# Selection by volume per atom among crystals that contain indium

Which of 10 crystals that contain indium has a volume per atom of 26.1 Å³, within 0.3 Å³? To answer this, the volume per atom is computed for each candidate in turn, with r2SCAN+D3(BJ) in VASP 6.6.1. The candidates and their known mean atomic mass are listed below.

| candidate | structure | mean atomic mass (u) |
|---|---|---|
| Ga7InSe7S | P3m1 | 74.23 |
| InBAsN | P-6m2 | 53.64 |
| In2BiSbTe6 | Pm | 132.60 |
| In2TeSe | P1 | 109.05 |
| InSbS | Pm | 89.55 |
| AlGaIn2P4 | P3m1 | 56.28 |
| In3Te4 | C2/m | 122.12 |
| GaIn3Te2Se2 | P3m1 | 103.42 |
| Al3In2As5 | R3m | 68.52 |
| Al3InSe4 | Cm | 63.96 |

The choice was guided by a trend found in earlier results for crystals that contain indium: where the mean atomic mass is higher, the volume per atom is mostly larger as well.

The first calculation, for InSbS, yields a volume per atom of 30.8 Å³.

The result lies above the target, so Al3InSe4, whose mean atomic mass is lower at 63.96 u, is calculated next. It yields 25.9 Å³.

As the result lies within the tolerance, the search ended with this crystal.